## Finding a crystal with a chosen change in volume per atom among point defects in crystals that contain selenium

Question: which of 11 point defects in crystals that contain selenium has a change in volume per atom of 0.521 %, within 0.100 %? The change in volume per atom is calculated one candidate at a time with r2SCAN+D3(BJ) in GPAW 26.7.0. From earlier calculations, the distance to the site's neighbours of each candidate is known:

| candidate | crystal structure | defect | mean distance to neighbours (Å) |
|---|---|---|---|
| TaWSe2S2 | P3m1 | 12.5% P | 2.41 |
| Zn2Cd2TeSe3 | P3m1 | 25% Al | 2.55 |
| W2TeSeS2 | P3m1 | Mo-doped, cell of 24 atoms | 2.55 |
| TaWSeS3 | P3m1 | 16.7% P | 2.44 |
| Ta2W2TeSe7 | Cm | I-doped, cell of 24 atoms | 2.79 |
| Mo4Se5S3 | P3m1 | 20% P | 2.41 |
| NbWSe2S2 | P-6m2 | 25% Sb | 3.00 |
| MoSe2 | R3m | As-doped, cell of 36 atoms | 2.53 |
| W4Se5S3 | Pm | 25% Ta | 2.50 |
| Ta2Se | P4/nmm | 12.5% Sb | 3.02 |
| GaIn3Se3S | P3m1 | 16.7% Sn, −2% biaxial strain in the (0001) plane | 2.81 |

Earlier results for point defects in crystals that contain selenium show that those with a larger distance to the site's neighbours mostly have a larger change in volume per atom. This guides the choice of the next candidate.

Starting with TaWSe2S2 with 12.5% P: 0.189 %. To bring the value up, TaWSeS3 with 16.7% P is chosen for its larger distance to the site's neighbours (2.44 Å). Result: 0.578 %. This crystal matches the target within the tolerance, which ends the search after two runs.